# Finding the biaxial strain in the (001) plane that gives Cu2ZnSnS4 (I-4) a target mean nearest-neighbour distance

At which biaxial strain in the (001) plane does the mean nearest-neighbour distance of Cu2ZnSnS4 (I-4) reach 2.320 Å, within 0.001 Å? This is answered here by calculations with PET-OMAD-S in UPET 0.3.1. For reference, the available settings are 0, +1.2, +2.4 and +3.6 %, and no others.

The search starts at +1.2 %, with a result of 2.306 Å. The current value is too low. From physics, stretching a crystal usually moves its atoms apart, so the search steps to +3.6 %. This gives 2.320 Å. This falls within the tolerance, so the search is complete.